We look for a crystal with an ionisation energy of 7.3 eV, within 0.1 eV, among 14 single layers, calculating one candidate after another with PBE0@PBE in GPAW. The structures used here come from an earlier relaxation with PBEsol, a different method from the one used for the values.

For each candidate, the band gap has already been calculated. Those values are as follows.

```
candidate  band gap (eV)
AlBN2               5.33
MgCl2               8.25
PbBr2               4.33
Pb3SO6              4.44
CaHCl               5.92
NaAlI4              3.41
AlBP2               3.01
NbSeSI2             2.92
Sn3SO6              3.77
CdI2                4.16
NbSeSCl2            3.04
CaHBr               6.23
HfPtSe4             1.29
NbSeSBr2            3.06
```

Among single layers, a larger band gap has usually gone hand in hand with a higher ionisation energy. That pattern steers the search. For MgCl2, the first crystal calculated, the ionisation energy is 9.6 eV. To bring the value down, the next choice has a smaller band gap: Pb3SO6, at 4.44 eV, giving 7.1 eV. That is too low, so the next candidate should have a larger band gap: AlBN2, with 5.33 eV. It gives 6.7 eV. The result for AlBN2 moved away from the target, against the rule of thumb, so the band gap is not all that counts. The search goes on. Since the value is below the target, a crystal with a larger band gap comes next. CaHBr, whose band gap is 6.23 eV, yields 7.7 eV. A linear estimate from the two latest results places the target at about 5.87 eV in band gap. CaHCl, at 5.92 eV, is the closest remaining candidate, giving 7.3 eV. This is the crystal being sought, so the search ends here.